Crystals of three elements: selection by effective electron mass

For 13 crystals of three elements, the question is which one reaches an effective electron mass of 0.16 mₑ within 0.02 mₑ. One candidate after another is calculated with PBE+D3(BJ), using SIESTA 5.4.2. The following table lists the minimum direct gap of each candidate, known from earlier calculations.

```json
[
  {"candidate": "Li2CuBr3", "structure": "P-3m1", "minimum direct gap (eV)": 2.41},
  {"candidate": "Cd7Se6S", "structure": "Imm2", "minimum direct gap (eV)": 0.73},
  {"candidate": "RbAlO2", "structure": "Pna2_1", "minimum direct gap (eV)": 3.87},
  {"candidate": "ZnSiN2", "structure": "Pna2_1", "minimum direct gap (eV)": 3.94},
  {"candidate": "SnSeS", "structure": "Pmn2_1", "minimum direct gap (eV)": 0.63},
  {"candidate": "K5Sr2As3", "structure": "I4/mmm", "minimum direct gap (eV)": 0.36},
  {"candidate": "CaMg3H8", "structure": "Immm", "minimum direct gap (eV)": 3.37},
  {"candidate": "Ca2MgF6", "structure": "Immm", "minimum direct gap (eV)": 6.77},
  {"candidate": "Ga3InO6", "structure": "Cm", "minimum direct gap (eV)": 1.59},
  {"candidate": "GaInS2", "structure": "P-6m2", "minimum direct gap (eV)": 1.09},
  {"candidate": "Ca2ZnF6", "structure": "Immm", "minimum direct gap (eV)": 5.42},
  {"candidate": "MgCdS10", "structure": "C2/m", "minimum direct gap (eV)": 0.73},
  {"candidate": "In4Se3S", "structure": "P3m1", "minimum direct gap (eV)": 0.43}
]
```

Previous results show a trend within crystals of three elements: a larger minimum direct gap mostly goes with a larger effective electron mass. The search uses this to choose. Calculation begins with Ga3InO6, which gives 0.20 mₑ. Because the last result is too high, GaInS2 is chosen next for its smaller minimum direct gap, 1.09 eV. It yields 0.16 mₑ. With this value inside the tolerance, the search is complete after two runs.